Which pressure gives ZrTiO4 (I4_1md) a change in volume per atom of −5.0 %, to a tolerance of 0.2 %? Runs with revTPSS in VASP settle the question. Runs can be performed only at 3, 6, 9 and 12 GPa.

A first run at 3 GPa gives −1.4 %. At the extreme setting used first, the value was too high. This leaves only the settings on one side to be tried. The run at 6 GPa gives −2.7 %. A linear estimate from the last two results places the target near 11.3 GPa. The closest setting that can be used is 12 GPa, which yields −5.0 %. This falls within the tolerance of the target, so the search ends.

Table of runs, in order of execution:

| pressure (GPa) | change in volume (%) |
|---|---|
| 3 | −1.4 |
| 6 | −2.7 |
| 12 | −5.0 |